Using PBEsol in VASP 6.6.1, we search for the biaxial strain in the (001) plane at which the strain normal to the plane of In3As2P (Imm2) equals -1.92 % within 0.20 %. In this exercise, calculations are limited to -1.6, -0.8, +0.8 and +1.6 %.

We start at +0.8 % and get -0.95 %. We move to +1.6 %, since the value so far is too high and a crystal that is stretched in a plane usually gets thinner across it. This run gives -1.86 %. This lies within the tolerance of the target, so no further runs are needed.